There are 10 crystals that contain copper to choose from, and the aim is a mean nearest-neighbour distance of 2.55 Å, within 0.03 Å. Each candidate's mean nearest-neighbour distance is computed separately at the TM level in VASP.

For each candidate, the mean atomic mass is available beforehand, as shown below.

```
candidate      structure  mean atomic mass (u)
AlCuPd2           P4/mmm                    76
Zn2GaCuS4          I-42m                    49
MgCuSb      half-Heusler                    70
MnAlCu2          Heusler                    52
Ga2CuAgSe4           I-4                    78
NbCuN2              R-3m                    46
Cu3Rh               Cmmm                    73
CuPdO2              R-3m                    50
Al2Cu       antifluorite                    39
YCuO2           P6_3/mmc                    46
```

In earlier results for crystals that contain copper, the mean atomic masses and mean nearest-neighbour distances have mostly risen together, a higher mean atomic mass usually meaning a larger mean nearest-neighbour distance. The selection follows this pattern.

For Zn2GaCuS4, the first crystal calculated, the mean nearest-neighbour distance is 2.30 Å. As the result falls short of the target, the next candidate should have a higher mean atomic mass. MnAlCu2, with 52 u, yields 2.53 Å. At 2.53 Å, the result for MnAlCu2 meets the target, and the search is complete after two runs.